The target is a substitution energy of 1.9 eV with a tolerance of 0.1 eV, among 11 germanium-doped crystals. Calculations use PET-OMat-S in UPET, one candidate at a time. From earlier calculations, the candidates have the following changes in volume per atom:

| candidate | crystal structure | defect | change in volume (%) |
|---|---|---|---|
| Al2GaInN4 | Pm | Ge-doped, cell of 32 atoms | 0.48 |
| TiAl6W | C2/m | Ge-doped, cell of 24 atoms | 0.08 |
| CoPdSi | P-62m | Ge-doped, cell of 27 atoms | 0.91 |
| AlGaO3 | R32 | Ge-doped, cell of 40 atoms | −0.67 |
| Ga2InN3 | P3m1 | Ge-doped, cell of 36 atoms | 0.03 |
| Ga4As3P | P-43m | Ge-doped, cell of 32 atoms | 0.45 |
| GaInSbAs | R3m | Ge-doped, cell of 28 atoms | −2.06 |
| ZrCuSiAs | P4/nmm | Ge-doped, cell of 32 atoms | −0.06 |
| GaInO3 | R3c | Ge-doped, cell of 40 atoms | 0.50 |
| ScAlMgO4 | R3m | Ge-doped, +0.5% biaxial strain in the (0001) plane, cell of 28 atoms | 1.09 |
| Sr2As | I4/mmm | Ge-doped, cell of 30 atoms | 0.48 |

In earlier results on germanium-doped crystals, the substitution energy was mostly higher for those with a larger change in volume per atom. This trend guides the choice.

The first calculation, for Ge-doped GaInSbAs, gives a substitution energy of 0.4 eV. To raise the value, the next choice has a larger change in volume per atom: Ge-doped AlGaO3, with −0.67 %, giving 1.9 eV. The result meets the target, so this crystal ends the search.